At which biaxial strain in the (010) plane does the volume per atom of Si3GeO8 (Cmmm) reach 8.397 Å³, within 0.040 Å³? Calculations with PET-MAD-S 1.6 in UPET 0.3.1 answer this. We are restricted to the settings -3, -1.5, 0, +1.5 and +3 %, since these are the only ones for which calculations can be run.

The first run, at 0 %, gives 8.160 Å³. The value so far is too low. Since stretching a crystal usually gives it more volume, the next setting lies on the side that corrects this, and it is +3 %. It gives 8.589 Å³. A linear estimate from the last two runs places the target near +1.7 %. We take the nearest available setting, +1.5 %, and obtain 8.373 Å³. The target of 8.397 Å³ is thus met within the tolerance, and the search ends.